Using PBEsol in the unnamed code, we look for the strain along [0001] under uniaxial stress at which Rb4VGaF12 (P-3m1) has a transverse strain of 0.36 %, give or take 0.03 %. Runs are limited to -3, -1.5, +1.5 and +3 %, and no other setting can be chosen.

Our first setting is +3 %. The result is -0.32 %. The next run uses -1.5 %. It was chosen because the value so far is too low and because a crystal that is stretched in one direction usually shrinks across it. The result is 0.17 %. Fitting a straight line to the last two runs places the target at about -3.2 %. We take -3 %, the nearest available setting, which yields 0.36 %. That is close enough to 0.36 % to fall within the tolerance, and the search stops after three runs.